Using r2SCAN in VASP 6.6.1, we searched for the biaxial strain in the (100) plane at which the density of Si10GeSn5 (P2) came to 4.07 g/cm³, within 0.01 g/cm³. We were able to run the calculations at -1, 0, +1 and +2 % and at no other settings.

The first setting tried was 0 %, and the result was 4.03 g/cm³. At this point the value was too low. From physics, stretching a crystal usually lowers its density. Following this, -1 % was run next and gave 4.08 g/cm³. As this was close enough to 4.07 g/cm³, the search was finished. By interpolating between the runs, I estimated that exactly 4.07 g/cm³ would be reached at about -0.80 %.